## Target mean nearest-neighbour distance for Zr3HfO8 (P-4m2): scan of shear strain between [001] and [110]

Which shear strain between [001] and [110] gives Zr3HfO8 (P-4m2) a mean nearest-neighbour distance of 2.076 Å within 0.001 Å? Runs with PBE in CP2K answer this. The available settings are limited to 0, +2.25, +4.5 and +6.75 %.

At 0 %: 2.078 Å. +4.5 % is tried next, as the first run, made at the outermost setting, came out too high and left settings on one side only. Result: 2.069 Å.

The runs at 0 % and +4.5 % bracket the target. Next, +2.25 % between them, giving 2.073 Å. No setting meets the target of 2.076 Å. The neighbouring settings 0 % and +2.25 % bracket it, but neither is within tolerance. Closest is 0 % with 2.078 Å. A linear interpolation reaches the target at about +0.9 %.